Among 10 crystals of space group Pnnm, one with a Debye temperature of 506.3 K, within 10.0 K, is sought. Calculations use PBE in CP2K, for one candidate at a time. We already know the mean atomic mass of every candidate. The values are listed here.

```
candidate	mean atomic mass (u)
FeS2	40.0
OsP2	84.1
RuP2	54.3
OsAs2	113.4
FeAs2	68.6
FeSe2	71.3
RuAs2	83.6
RuSb2	114.9
PtAs2	115.0
OsSe2	116.1
```

Earlier results for crystals of space group Pnnm show that those with a higher mean atomic mass mostly have a lower Debye temperature. This guides the choice of candidate.

The first candidate is FeSe2. Its Debye temperature comes out at 460.9 K. This lies below the target. We therefore try RuP2, whose mean atomic mass is lower, at 54.3 u. Its result is 644.0 K. From the last two results, a linear estimate gives a mean atomic mass of about 67.1 u. Among the remaining crystals, FeAs2 is nearest, at 68.6 u. The calculation gives 512.0 K. This is the crystal that was looked for. The search took three runs.